Crystals that contain indium: finding a match for a target effective electron mass

Here we have 12 crystals that contain indium, and we want the one whose effective electron mass is 0.150 mₑ, within 0.010 mₑ. We'll compute effective electron mass candidate by candidate with AM05 in Quantum ESPRESSO. All structures had already been relaxed with PBEsol before these calculations. For each candidate, the minimum direct gap is already known from earlier calculations, as shown in the table.

| candidate | structure | minimum direct gap (eV) |
|---|---|---|
| Al2GaInN4 | P-42m | 1.852 |
| GaInO3 | R3c | 1.738 |
| YAl2InO6 | R32 | 2.289 |
| AlInS3 | P6_3/mmc | 1.176 |
| Al2GaInO6 | R3 | 3.330 |
| ScInO3 | R3c | 2.847 |
| Sc2AlInN4 | P-4m2 | 1.755 |
| Sc2GaInO6 | R3 | 3.417 |
| AlInAsP | R3m | 0.756 |
| Al2GaInN4 | P4/mmm | 2.249 |
| Y2GaInO6 | R3 | 3.021 |
| In4AsP3 | Cm | 0.307 |

In crystals that contain indium, the trend from earlier results is that the effective electron mass is mostly larger where the minimum direct gap is larger. We'll let that guide the choice.

First up is AlInAsP: 0.080 mₑ. Too low. Next is AlInS3, whose minimum direct gap is larger at 1.176 eV, and it gives 0.147 mₑ. This one meets the target of 0.150 mₑ within the tolerance, which makes it the crystal we were after.